# Selection by effective hole mass among crystals of four elements

The search concerns which of 10 crystals of four elements has an effective hole mass of 0.817 mₑ to within 0.090 mₑ. Candidates are evaluated one by one using PBE in Quantum ESPRESSO 7.5.

Below, the candidates are given with the band gap known from earlier calculations.

| candidate | band gap (eV) |
|---|---|
| HfSi2SnO8 (P1) | 3.37 |
| ScAlBr4Cl2 (P-1) | 2.14 |
| LaYCr2O6 (R3) | 1.56 |
| Y2ScAlN4 (R3m) | 0.30 |
| Al6SbAs2P3 (P3m1) | 0.41 |
| Li2ZnSi2O6 (P2) | 4.06 |
| NaLiNb2O4 (P-3m1) | 1.54 |
| Mg2TiSnO6 (R3) | 3.09 |
| ZrHfGe2O8 (I-4m2) | 4.13 |
| ZnCdHgS3 (Cm) | 0.60 |

Earlier results for crystals of four elements show that a larger band gap mostly goes with a larger effective hole mass, and this trend is used to guide the choice of candidates. A value of 1.614 mₑ is obtained for Mg2TiSnO6, the first candidate. Since this result is too high, a crystal with a smaller band gap is selected next: ScAlBr4Cl2, with 2.14 eV, which gives 0.811 mₑ. The target of 0.817 mₑ is thus met by this crystal, and no further candidates were examined.